HfTa2C3 (Immm): reaching a target volume per atom by varying the biaxial strain in the (001) plane

At which biaxial strain in the (001) plane does the volume per atom of HfTa2C3 (Immm) reach 11.300 Å³, within 0.010 Å³? We answer this with calculations using PET-OMAD-S in UPET. Only a fixed set of settings is available. These are -1.5, -1, -0.5 and 0 %.

A first run at -1 % gives 11.157 Å³.

The last result was too low. The next step follows from the fact that stretching a crystal usually gives it more volume. We therefore try 0 %. The run gives 11.300 Å³. The result agrees with 11.300 Å³ within the tolerance. The search ends after two runs.